Which of 14 crystals that contain silicon has a minimum direct gap of 2.2 eV, within 0.2 eV? The minimum direct gap is calculated with LDA in FLEUR MaX-R8.1, one candidate at a time. The geometries used here had been relaxed with r2SCAN.

For every candidate, the mean atomic mass is known in advance, as listed here.

```
candidate           mean atomic mass (u)
Si2Ge (I4_1/amd)                      43
Si7Ge (P-4m2)                         34
ZrSi2GeO8 (C2/m)                      29
CaSiF6 (Fm-3m)                        23
SiO2 (rutile)                         20
BaNa2SiSe4 (I-42m)                    66
MgCdSiGeO6 (R3)                       33
HfSi2GeO8 (Pm)                        36
Si3Ge (P3m1)                          39
SiGe (P-6m2)                          50
Si3Ge (R3m)                           39
SiC (wurtzite)                        20
Zn2SiSnO6 (P2_1/c)                    37
ZnSiAs2 (I-42d)                       61
```

Among crystals that contain silicon, those with a higher mean atomic mass have mostly had a smaller minimum direct gap in earlier results, and the search uses this as a guide. The calculation for SiGe, chosen first, gives a minimum direct gap of 0.4 eV. With the result too low, the search turns to a lower mean atomic mass. Zn2SiSnO6, with 37 u, gives 2.2 eV. The result agrees with the target of 2.2 eV within the tolerance. The search ends with this crystal.